We vary the compressive stress along z for Al2Cu (Fm-3m). The goal is a shortest interatomic distance of 2.483 Å, within 0.001 Å. The calculations use r2SCAN in the unnamed code. The runs are limited to -8, -1, 0 and 1 GPa.

We begin with -8 GPa. This gives 2.514 Å.

The first run was made at an extreme setting. Its result was too high. That leaves only the settings on one side. The next choice is 0 GPa, which gives 2.483 Å. This result matches 2.483 Å within the tolerance. So the search is complete.